**The volume per atom of Ce3ZrO8 (C2/m) as a function of pressure**

Using PBEsol in the unnamed code, we look for the pressure at which Ce3ZrO8 (C2/m) reaches a volume per atom of 12.238 Å³, allowing a deviation of 0.050 Å³. We cannot choose the setting freely, because runs are possible only at 0, 5, 10 and 20 GPa.

We start at 0 GPa and obtain 12.525 Å³. Our current result is too high. We know from physics that pressure lowers the volume per atom. This points to 10 GPa as the next setting, and the calculation gives 11.983 Å³. From a straight line through the two latest points, the target should lie near 5.3 GPa. The closest setting available, 5 GPa, yields 12.239 Å³. The result therefore meets the target of 12.238 Å³ within the tolerance, and we end the search.